At which share of In replaced by Ga does the lattice parameter a of In4Sb3P (Cm) come to 14.096 Å, within a tolerance of 0.050 Å? To answer this, a series of MACE-MPA-0 calculations was run in MACE 0.3.16. Calculations are available only at 0, 25, 50, 75 and 100 %, so the answer can be given only in terms of these settings.

A first calculation at 75 % gives a value of 14.418 Å.

With the value too high and only one point available, it is unclear which way the setting should move, so a further run is made at 50 %, where the result is 14.635 Å.

Since the step went in the wrong direction, a run on the opposite side, at 100 %, follows. It gives 14.091 Å.

No further calculation is required, as this result already lies within the tolerance.

Interpolation between the calculated points places the setting for exactly 14.096 Å at about 99.6 %.

For reference, the table that follows lists every run discussed so far, arranged in the sequence in which it was performed.

| share replaced (%) | a (Å) |
|---|---|
| 75 | 14.418 |
| 50 | 14.635 |
| 100 | 14.091 |